**ZrC (NiAs type): mean nearest-neighbour distance against pressure**

Target: a mean nearest-neighbour distance of 2.3283 Å for ZrC (NiAs type), within 0.0030 Å. The pressure is varied in r2SCAN runs with the unnamed plane-wave code. Settings are limited to 0, 5, 10 and 15 GPa.

A first run at 5 GPa yields 2.3378 Å.

Because pressure usually brings the atoms closer together, a value that is too high points to 10 GPa as the next setting. It gives 2.3226 Å. The target of 2.3283 Å falls between the results for 5 GPa and 10 GPa, and neither is close enough. The best available is 10 GPa, with 2.3226 Å. Interpolating linearly between the two gives about 8.1 GPa.